**Candidates for a given effective electron mass among crystals that contain zinc**

The question addressed is which of 9 crystals that contain zinc has an effective electron mass of 0.270 mₑ, within 0.009 mₑ. The effective electron mass is calculated one candidate at a time with PBE in SIESTA. The crystal structures had been relaxed with PBEsol before these calculations were made. Below, the candidates are listed together with their band gap, known from earlier calculations.

| candidate | band gap (eV) |
|---|---|
| MgZnIn4O8 (F-43m) | 1.71 |
| Zn5TeSe3S (Imm2) | 1.34 |
| ZnBeCd4Te4Se2 (P3m1) | 0.52 |
| CaHf4Zn2SnO12 (Immm) | 3.63 |
| ZnSiO3 (Imm2) | 2.69 |
| Zn4Cd6TeSe3S6 (P1) | 1.24 |
| ZnCdSiGeO6 (R3) | 2.44 |
| MgZn2CdS4 (P3m1) | 2.11 |
| Zn2Al3GaO8 (R-3m) | 3.75 |

Earlier results for crystals that contain zinc show that those with a larger band gap mostly have a larger effective electron mass. This trend is used to guide the choice of candidates. A first calculation was made for Zn5TeSe3S, giving 0.116 mₑ. The value is too low. The search moves to a larger band gap. For MgZn2CdS4, with 2.11 eV, the result is 0.189 mₑ. A straight line through the last two results puts the target at a band gap of about 2.96 eV. Of the remaining candidates, ZnSiO3 comes nearest (2.69 eV), and it gave 0.331 mₑ. From a straight line through the last two points, the target is expected at a band gap of about 2.44 eV. The run was made for ZnCdSiGeO6, whose band gap of 2.44 eV is closest, giving 0.269 mₑ. This is the crystal that was looked for, and no further candidates are examined. In total, four runs were required.